Finding the strain along [001] under uniaxial stress that gives Co3PtSi2Ge2 (Pm) a target density of states near the Fermi level

We want to find the strain along [001] under uniaxial stress at which Co3PtSi2Ge2 (Pm) has a density of states near the Fermi level of 0.43 states/eV per atom, give or take 0.01 states/eV per atom. The runs use WC in GPAW. Before these calculations, the crystal structures had been relaxed with r2SCAN. The settings available for a run are -2, -1, 0, +1 and +2 %, and nothing in between.

To begin, we calculate at 0 %. The result is 0.41 states/eV per atom. This is too low. To find out which way the value moves, we make a second run at -2 % and get 0.47 states/eV per atom.

Drawing a straight line through the last two points puts the target near -0.7 %. We run at -1 %, the closest setting we can use, and get 0.43 states/eV per atom. That is close enough to 0.43 states/eV per atom, and the search ends after three runs.